For GaN (wurtzite), the aim was to find the biaxial strain in the (10-10) plane at which the maximum zone-centre phonon frequency without LO shift came to 665.64 cm⁻¹, to within 3.00 cm⁻¹. This was done by calculations with PBEsol, using Quantum ESPRESSO. Only the settings -2, -1, 0, +1 and +2 % were open to calculation.

The value obtained in the first run, at 0 %, was 679.81 cm⁻¹.

The value was too high. Since one run alone did not indicate the direction, a second one followed at +1 %, giving 664.75 cm⁻¹.

It fell within the tolerance, so the search stopped at this point.